The task is to find the pressure at which TiVSi4 (F222) has a density of 4.46 g/cm³, to within 0.01 g/cm³. The density is calculated with MACE-MPA-0 in MACE. Only the settings 0, 1.5, 3 and 6 GPa are available for the runs, so the answer has to be one of these.

We start at 0 GPa. The result is 4.42 g/cm³. It is known that pressure raises the density. Since the value so far is too low, this points the search toward 3 GPa, and that setting gives 4.50 g/cm³.

From a straight line through the two latest points, the target should be near 1.5 GPa. At 1.5 GPa, the nearest possible setting, we get 4.46 g/cm³. No more runs are needed, since this result is within the tolerance of the target.